# Selecting one of the crystals of space group P-6m2 by its formation energy

The search looks among 12 crystals of space group P-6m2 for one with a formation energy of -1.4939 eV/atom, to within 0.0600 eV/atom. Candidates are calculated one after the other with optB88-vdW in SIESTA.

Earlier calculations give the mean nearest-neighbour distance of each candidate, as listed below.

| candidate | mean nearest-neighbour distance (Å) |
|---|---|
| WMoO4 | 2.05 |
| Mn2TeS | 2.65 |
| InAg9Sn2 | 2.94 |
| ScV2N2Cl | 2.09 |
| HfMoS4 | 2.50 |
| WMoS4 | 2.43 |
| Cu7Ag | 2.58 |
| WMoSe4 | 2.57 |
| In4Se3S | 2.67 |
| Co2GeP | 2.34 |
| TaNbC2 | 2.28 |
| La2MgP2Te | 2.73 |

In earlier results for crystals of space group P-6m2, mean nearest-neighbour distance and formation energy have mostly risen together, a larger mean nearest-neighbour distance going with a higher formation energy. This helps decide which candidate to try. First, Mn2TeS is calculated. Its formation energy is -0.3911 eV/atom. The result is above the target. The next candidate, TaNbC2, has a smaller mean nearest-neighbour distance of 2.28 Å and gives -0.3173 eV/atom. The result for TaNbC2 moved away from the target, against the rule of thumb, so the mean nearest-neighbour distance is not all that counts. The search continues. To bring the value down, a crystal with a smaller mean nearest-neighbour distance is chosen: WMoO4, at 2.05 Å. It gives -2.1817 eV/atom. A linear estimate places the target at a mean nearest-neighbour distance of about 2.13 Å. The nearest candidate still available is ScV2N2Cl, with 2.09 Å, and its result is -1.4981 eV/atom. That matches the target of -1.4939 eV/atom, and the search stops with this crystal.